### Zr2Ni (I4/mcm): determination of the pressure that yields a target lattice parameter c

This section describes a search for the pressure that brings the lattice parameter c of Zr2Ni (I4/mcm) to 5.199 Å, with a tolerance of 0.005 Å. All runs use PBE in VASP. Calculations can be performed only at 0, 1.5, 3 and 6 GPa.

A first calculation at 0 GPa yields 5.240 Å. Because pressure usually shortens the lattice parameters and the current value is too high, 3 GPa is chosen for the next run. It yields 5.184 Å.

A straight line through the last two runs reaches the target at about 2.2 GPa. The nearest available setting, 1.5 GPa, is used next and gives 5.211 Å. The search ends without a match. Between 1.5 GPa and 3 GPa, which are neighbours among the available settings, the target of 5.199 Å is crossed, yet both results fall outside the tolerance. 1.5 GPa comes closest, giving 5.211 Å. Linear interpolation places the target at about 2.2 GPa.